Exercise: which of 14 crystals that contain boron has a Grüneisen parameter of 0.61, within 0.05? The Grüneisen parameter is calculated with PBEsol in Quantum ESPRESSO, one candidate at a time. Each candidate's shear modulus is known from earlier calculations and is shown in the table.

| candidate | structure | shear modulus (GPa) |
|---|---|---|
| GaBN2 | P-4m2 | 178.20 |
| GaBPN | P3m1 | 119.20 |
| YCo2B2 | I4/mmm | 116.16 |
| Zr2VB6 | R-3m | 226.54 |
| Ta2VB6 | R-3m | 222.98 |
| AlB2P3 | Imm2 | 93.15 |
| ScB2C2 | P4/mbm | 119.02 |
| B2PN | P-4m2 | 214.33 |
| InB3N4 | P-43m | 150.88 |
| TiV2B6 | R-3m | 262.37 |
| YRh3B | Pm-3m | 96.96 |
| TiMo2B6 | R-3m | 194.66 |
| Y2MgB6 | R-3m | 135.80 |
| AlBP2 | P-4m2 | 74.86 |

For crystals that contain boron, earlier results link the two properties: a higher shear modulus mostly comes with a larger Grüneisen parameter. This tells us which candidate to try.

The search begins with ScB2C2, which gives 1.20. We are too high. A crystal with a lower shear modulus should help. AlBP2 has 74.86 GPa and gives 0.60. This is the crystal sought. We found it after two runs.